The longitudinal speed of sound of crystals of space group Pmmm and a search for a set value

Among 9 crystals of space group Pmmm, we search for a longitudinal speed of sound of 7.0 km/s, with a tolerance of 0.1 km/s. The longitudinal speed of sound is calculated for one candidate after another, with MACE-MPA-0 in MACE 0.3.16. The following table lists the mean atomic mass of the candidates, which is already known.

```
candidate,mean atomic mass (u)
MnNiPdPt,103.78
MnFeNiPd,68.97
Ni7Cu4PdSn4,77.89
ZrNbSiGe,71.21
Fe3Ni5Pt3Ir,103.20
ZrNb3O8,41.49
BaSrZrRuO6,51.32
NbVSi2,50.00
NiPtRu2,113.98
```

Among crystals of space group Pmmm, a higher mean atomic mass mostly goes with a lower longitudinal speed of sound. This is known from earlier results. It guided my choice. We start with BaSrZrRuO6. The result is 6.4 km/s. That value is too low. We move to a lower mean atomic mass and take ZrNb3O8, whose mean atomic mass is 41.49 u. The result is 7.4 km/s. A straight line through the last two results puts the target at a mean atomic mass of about 45.42 u. Of the crystals left, NbVSi2 comes closest, at 50.00 u. It gives 6.9 km/s. The target is met by NbVSi2, at 6.9 km/s. In total we made three runs.